Sought: the share of Ag replaced by In at which TiAg (P4/nmm) has a density of states near the Fermi level of 0.676 states/eV per atom, within 0.004 states/eV per atom. Calculated with LDA in CP2K 2026.2. Structures were relaxed beforehand with r2SCAN. Runs are possible only at the following settings: 0, 6.25, 12.5 and 25 %.

At 6.25 % the result is 0.602 states/eV per atom.

Too low. With one run the direction is unknown, so a second run is made at 12.5 %: 0.620 states/eV per atom.

A straight line through the last two runs reaches the target at about 31.9 %. The nearest available setting, 25 %, gives 0.677 states/eV per atom.

This meets the target within the tolerance. The search ends after three runs.